This section looks for an effective electron mass of 0.43 mₑ, to within 0.04 mₑ, among 14 crystals that contain silicon. The effective electron mass of each candidate is computed separately with PBEsol in GPAW. Structural relaxation was done separately, with PBE, before these calculations. Values of the band gap for all candidates were available from earlier calculations and are collected below.

| candidate | structure | band gap (eV) |
|---|---|---|
| SiO2 | P3_221 | 5.6 |
| Zr2TiSiO8 | C2/m | 1.4 |
| Hf2SiGeO8 | I-4 | 4.3 |
| ZnAg2SiSe4 | I-4 | 0.7 |
| HfSi3GeSnN8 | Pm | 1.9 |
| Si3SnO8 | Immm | 3.2 |
| Mg4SiGeO8 | P3m1 | 3.7 |
| Cu2HgSiS4 | I-4 | 0.5 |
| HfSi2SnO8 | Cm | 2.6 |
| Si2GeO6 | C2 | 4.5 |
| SnSiO4 | P6_3 | 2.9 |
| In2SiGeO7 | Cm | 2.0 |
| Si2GeCO8 | P3 | 4.0 |
| Si3Ge3N8 | C2 | 2.7 |

Since earlier results for crystals that contain silicon mostly pair a larger band gap with a larger effective electron mass, the candidates are chosen accordingly.

The search begins with In2SiGeO7. Its effective electron mass is 0.27 mₑ.

The value is too low, so we turn to HfSi2SnO8, whose band gap is larger at 2.6 eV. Its result is 0.47 mₑ.

With a result inside the tolerance, this is the crystal sought, found after two runs.